## Screening crystals that contain zinc for a target Grüneisen parameter

Question: which of 9 crystals that contain zinc has a Grüneisen parameter of 1.63, within 0.01? The Grüneisen parameter is calculated for one candidate at a time with PBEsol in VASP. Known Debye temperature per candidate, taken from previous calculations:

| candidate | structure | elastic Debye temperature (K) |
|---|---|---|
| MgZnTe2 | P-4m2 | 197.94 |
| ZnSnSb2 | I-42d | 214.89 |
| CdZnS2 | P-4m2 | 274.95 |
| ZnSnP2 | I-42d | 350.57 |
| ZnCu2SiSe4 | I-42m | 286.91 |
| MgZn2TeS2 | P3m1 | 281.88 |
| ZnCd3Te4 | P-4m2 | 173.93 |
| ZnCd2HgSe4 | P-4m2 | 186.53 |
| TiZnO3 | R-3 | 521.52 |

Earlier results for crystals that contain zinc show that a higher Debye temperature mostly goes with a larger Grüneisen parameter. This guides the choice of the next candidate.

The first candidate, MgZnTe2, gives 0.56. A higher Debye temperature should raise the result. Candidate TiZnO3 (521.52 K) gives 1.63. This crystal is the one sought. Search complete.